The question is which of 13 crystals of space group C2/m that contain tellurium has a maximum atomic spin moment of 4.31 μB, within 0.10 μB. We calculate the maximum atomic spin moment with PBE in VASP, one candidate at a time. Each candidate's mean nearest-neighbour distance is already known from earlier calculations, and the table shows them.

```json
[
  {"candidate": "Mn2TeS", "mean nearest-neighbour distance (Å)": 2.6268},
  {"candidate": "Co3Bi2Te2", "mean nearest-neighbour distance (Å)": 2.5177},
  {"candidate": "VCr2Te4", "mean nearest-neighbour distance (Å)": 2.7476},
  {"candidate": "Mn3CrTe4", "mean nearest-neighbour distance (Å)": 2.8264},
  {"candidate": "MnZnTe2", "mean nearest-neighbour distance (Å)": 2.8466},
  {"candidate": "Ca2VTeO6", "mean nearest-neighbour distance (Å)": 2.0571},
  {"candidate": "CaMnTe2", "mean nearest-neighbour distance (Å)": 2.9958},
  {"candidate": "MnCdTe2", "mean nearest-neighbour distance (Å)": 2.9046},
  {"candidate": "Mn3CoTe4", "mean nearest-neighbour distance (Å)": 2.7504},
  {"candidate": "Mn3NiTe4", "mean nearest-neighbour distance (Å)": 2.7644},
  {"candidate": "Co2TeO", "mean nearest-neighbour distance (Å)": 2.2005},
  {"candidate": "Mn3FeTe4", "mean nearest-neighbour distance (Å)": 2.8052},
  {"candidate": "MnPbTe2", "mean nearest-neighbour distance (Å)": 3.0092}
]
```

We can lean on what is known for crystals of space group C2/m that contain tellurium. There, those with a larger mean nearest-neighbour distance have mostly shown a larger maximum atomic spin moment, and this guides the choice. Let's begin with Mn2TeS. Its maximum atomic spin moment is 4.06 μB. We're under the target, so the next candidate should have a larger mean nearest-neighbour distance. VCr2Te4 has 2.7476 Å, and it comes out at 3.27 μB. Against what the rule of thumb suggests, VCr2Te4 takes us further from the target, which shows the mean nearest-neighbour distance isn't the whole story. Since that's too low, we look for a larger mean nearest-neighbour distance. For CaMnTe2 the mean nearest-neighbour distance is 2.9958 Å, and the result is 4.26 μB. Since the result is within the tolerance of the target value, this is the crystal we wanted.